At what biaxial strain in the (001) plane does the band gap of PbTe (rock salt) reach 0.901 eV, within 0.020 eV? Calculations with HSE06@PBE in GPAW are used to answer this. The structures used here had been relaxed with PBEsol in a previous step. The available settings are limited to -3, -1.5, 0, +1.5 and +3 %.

A first calculation at 0 % gives 0.988 eV. This is too high, and one run does not show in which direction to go, so a second run is made at +3 %. It gives 1.078 eV. From a linear estimate through the last two points, the target lies at about -2.9 %. The run at the nearest available setting, -3 %, gives 0.747 eV. With the target bracketed by the runs at -3 % and 0 %, the next setting is -1.5 %, which gives 0.891 eV. The target value 0.901 eV is reached within the tolerance, which ends the search. By interpolation, the setting for exactly 0.901 eV is about -1.35 %.